Here we search for the pressure at which the mean nearest-neighbour distance of Re (hcp) equals 2.734 Å to within 0.001 Å, using PBEsol in SIESTA. The workflow supports runs at 0, 2, 4, 6 and 8 GPa and at no other settings.

To begin with, we calculate at 4 GPa and get 2.725 Å.

The value so far is too low. Since pressure usually brings the atoms closer together, the next setting to try is 0 GPa, which gave 2.734 Å.

That falls within the tolerance, which finishes the search after two runs.